### Adjustment of biaxial strain in the (001) plane for a prescribed density of InAu2PdSn4 (P2/m)

The biaxial strain in the (001) plane at which the density of InAu2PdSn4 (P2/m) comes to 9.559 g/cm³, within 0.010 g/cm³, is sought. Calculations were performed with r2SCAN in VASP. No settings other than -0.75, 0, +0.75 and +1.5 % were considered in the calculations.

The value obtained in the first run, at -0.75 %, is 9.584 g/cm³.

The next run used 0 %, which gave 9.536 g/cm³. This setting was chosen on the side indicated by physics, since stretching a crystal usually lowers its density and the preceding value was too high.

Between the neighbouring settings -0.75 % and 0 % the result passes through the target 9.559 g/cm³, but neither setting gives a value within the tolerance. A straight line through the two results meets the target at about -0.36 %. The closer setting is 0 %, with 9.536 g/cm³.